The aim is to find, among 13 films with (100) faces, a crystal with an ionisation energy of 5.114 eV, to within 0.100 eV. Each candidate is calculated in turn with PBE in SIESTA. The crystal structures were relaxed beforehand with LDA. For each candidate, the band gap is already known from earlier calculations:

| candidate | crystal structure | film | band gap (eV) |
|---|---|---|---|
| B3SbAs2(100) | Imm2 | 6.9 Å | 0.487 |
| SiPbO4(100) | Pmn2_1 | 6.0 Å | 0.361 |
| Mg3Zn2O5(100) | C2/m | 17.1 Å | 0.162 |
| SnPb4Se5(100) | I4/mmm | 4.3 Å | 1.395 |
| Sc2InN3(100) | C2/m | 9.5 Å | 0.177 |
| HfTiO4(100) | P-42_1m | 9.3 Å | 3.043 |
| In5SbAs2P2(100) | I-4m2 | 8.6 Å | 0.913 |
| CsPbBr3(100) | I4/mcm | 11.9 Å | 2.215 |
| K2NiAs2(100) | Cmcm | 6.4 Å | 0.505 |
| ZrTiO4(100) | P2_1 | 14.5 Å | 2.504 |
| Ga2O3(100) | C2/m | 5.9 Å | 2.374 |
| LiAgS(100) | Cmcm | 9.0 Å | 2.199 |
| Ti2Ni2SiGe(100) | Pmn2_1 | 3.6 Å | 0.174 |

Among films with (100) faces, a larger band gap has mostly gone with a higher ionisation energy in earlier results. This guides which candidate I try next.

Starting with Sc2InN3(100), I obtain 3.882 eV.

That is too low, so I turn to a crystal with a larger band gap: In5SbAs2P2(100), at 0.913 eV. It gives 4.594 eV.

Drawing a straight line through the last two points, I expect the target at a band gap of roughly 1.451 eV. I pick SnPb4Se5(100) (1.395 eV) and get 4.546 eV.

Contrary to the rule of thumb, the result for SnPb4Se5(100) drifted away from the target. The band gap is not the only factor. Since the value falls short, I move to a larger band gap and choose LiAgS(100) (2.199 eV). The result is 5.098 eV.

This crystal meets the target, which ends the search after four runs.